Among 9 crystals of four elements, a crystal with a volume per atom of 26.5 Å³ within 0.8 Å³ is sought. The volume per atom is calculated for one candidate at a time, with PBE in VASP 6.6.1.

The table below lists the known mean atomic mass of each candidate.

```
candidate,mean atomic mass (u)
Cd2PbSe2S (I-4m2),103.7
Mg2Cd3Te4S (Cm),92.8
Cd5Hg3SeS7 (R3m),91.7
Sr2MnGa3As4 (P2/m),73.9
Li2TaNbO6 (P4mm),38.4
Ti3Co2NiSi3 (Amm2),44.9
K2GaNiAs2 (Cmce),59.4
Mg2Hg2TeSe3 (Cm),101.8
LuScNi12P7 (P-6),54.3
```

Earlier results for crystals of four elements show that those with a higher mean atomic mass mostly have a larger volume per atom. For crystals of four elements, this is used to guide the choice. Calculation of the first candidate, Li2TaNbO6, yields 12.7 Å³. As the last value lies below the target, Sr2MnGa3As4, with a higher mean atomic mass of 73.9 u, follows. It yields 25.2 Å³. With the result too low, Cd5Hg3SeS7 is calculated next, as its mean atomic mass of 91.7 u is higher. The value obtained is 26.9 Å³. This result is close enough to 26.5 Å³, and the crystal is taken as the one sought. In total, three runs were made.